## Determining the biaxial strain in the (0001) plane needed for a given minimum direct gap of WMoSe4 (P-6m2)

This section shows how the biaxial strain in the (0001) plane needed for a minimum direct gap of 1.15 eV in WMoSe4 (P-6m2) can be found by calculation. We accept a deviation of 0.02 eV and use PBE+D3(BJ) in VASP. The available settings are limited to 0, +1.2, +2.4 and +3.6 %, and the answer must be sought among these.

We begin at 0 % and obtain 1.33 eV. Since the first run sat at the edge of the available settings and its value was too high, the remaining settings all lie on one side. Of these, +1.2 % is tried next and gives 1.21 eV.

We moved the right way, but not far enough. The next run is therefore at +2.4 %, further on, and gives 1.10 eV. The search ends without a setting that meets the tolerance. The target of 1.15 eV lies between the results for +1.2 % and +2.4 %, which are neighbouring settings, but neither result is close enough. The closer of the two is +2.4 %, with 1.10 eV. A straight line between the two results reaches the target at about +1.9 %.